Search for a target defect formation energy among tungsten vacancies in crystals that contain sulfur

Target: a defect formation energy of 6.0 eV (tolerance 0.1 eV) among 10 tungsten vacancies in crystals that contain sulfur. I run PBE+D3(BJ) in VASP on one candidate after another.

I collect the maximum shift of a host atom of each candidate from earlier calculations in the table below.

```
candidate  crystal structure                                                                  defect  max. shift of a host atom (Å)
W3MoSe4S4               Pmm2                               W vacancy (site 1 of 3), cell of 23 atoms                          0.082
VWS4                   P-6m2                                             W vacancy, cell of 23 atoms                          0.066
W2MoS6                    Cm                               W vacancy (site 1 of 2), cell of 26 atoms                          0.077
W4Se5S3                 P3m1                               W vacancy (site 2 of 4), cell of 35 atoms                          0.126
NbWTeS3                 P3m1                                             W vacancy, cell of 23 atoms                          0.087
W2Se3S                  P3m1                      W vacancy (next to 3 S and 3 Se), cell of 23 atoms                          0.119
WSeS                   P-6m2                               W vacancy (next to 6 S), cell of 23 atoms                          0.080
W2TeS3                  Imm2                               W vacancy (site 3 of 3), cell of 23 atoms                          0.114
TaWSe3S                 P3m1                                             W vacancy, cell of 23 atoms                          0.119
WMoTe2S2               P-6m2  W vacancy, −0.75% biaxial strain in the (0001) plane, cell of 23 atoms                          0.096
```

I go by a trend from earlier results for tungsten vacancies in crystals that contain sulfur: the ones with a larger maximum shift of a host atom mostly have a lower defect formation energy.

The first crystal I calculate is the W vacancy in WMoTe2S2, with a defect formation energy of 5.6 eV. That is below the target. I move to a smaller maximum shift of a host atom and take the W vacancy in W3MoSe4S4 (0.082 Å), which gives 6.3 eV. Drawing a straight line through the last two points, I expect the target near a maximum shift of a host atom of 0.088 Å. I take the W vacancy in NbWTeS3 (0.087 Å) and get 6.0 eV. It matches 6.0 eV within the tolerance, so this is the crystal I wanted.